We want the maximum zone-centre phonon frequency without LO shift of GaP (zinc blende) at 355.7 cm⁻¹, within 0.4 cm⁻¹, and need the strain along [001] under uniaxial stress that gets us there. Method: PBEsol, program: Quantum ESPRESSO. The available settings are limited to 0, +1.5, +3 and +4.5 %, and the answer must be sought among these.

At 0 % the first run comes out at 357.4 cm⁻¹. Since the first run already used an extreme setting and its value was too high, the search can only move one way. +1.5 % is next and gives 355.4 cm⁻¹. This falls within the tolerance of the target, and the search ends after two runs. Interpolated between runs, exactly 355.7 cm⁻¹ would come at roughly +1.27 %.